We want to find which of 13 crystals of four elements has a shear modulus of 33.10 GPa, within 4.00 GPa. We calculate the shear modulus for one candidate at a time with r2SCAN+rVV10 in VASP.

The table below lists the mean nearest-neighbour distance for each candidate, taken from earlier calculations.

| candidate | structure | mean nearest-neighbour distance (Å) |
|---|---|---|
| YSc2AlN4 | P2/m | 2.22 |
| YAlGa2N4 | P2/m | 2.10 |
| MgCdSeS | Pmm2 | 2.50 |
| AlGaBiP | Pmm2 | 2.49 |
| ZrHfSeS3 | P3m1 | 2.57 |
| InBSbP | R3m | 2.19 |
| Ba2ZrPbO6 | I4/m | 2.24 |
| Al2In2AsP3 | Pm | 2.43 |
| CdHgSeS | Pmm2 | 2.58 |
| BaGaO2F | P4/mmm | 2.15 |
| HfSnSe2S2 | P2/m | 2.60 |
| AlGaTl2Se4 | I-42m | 2.61 |
| SrTi2PbO6 | Fm-3m | 2.12 |

For crystals of four elements, earlier results link a larger mean nearest-neighbour distance to a lower shear modulus in most cases, and this guides the choice. The first candidate is HfSnSe2S2, and its shear modulus is 19.95 GPa. To raise the result, we look for a crystal with a smaller mean nearest-neighbour distance. ZrHfSeS3, at 2.57 Å, gives 25.98 GPa. The value falls short of the target. We therefore try MgCdSeS, which has a smaller mean nearest-neighbour distance of 2.50 Å, and obtain 16.83 GPa. Against the rule of thumb, MgCdSeS takes us further from the target. The mean nearest-neighbour distance alone does not decide the outcome, and we go on. Since the last value is too low, the next candidate is Al2In2AsP3, with a smaller mean nearest-neighbour distance of 2.43 Å. We obtain 39.60 GPa. From a linear estimate based on the last two results, we expect the target near a mean nearest-neighbour distance of 2.45 Å. The nearest remaining candidate is AlGaBiP, at 2.49 Å, which yields 35.35 GPa. This matches 33.10 GPa within the tolerance, so the search ends here after five runs.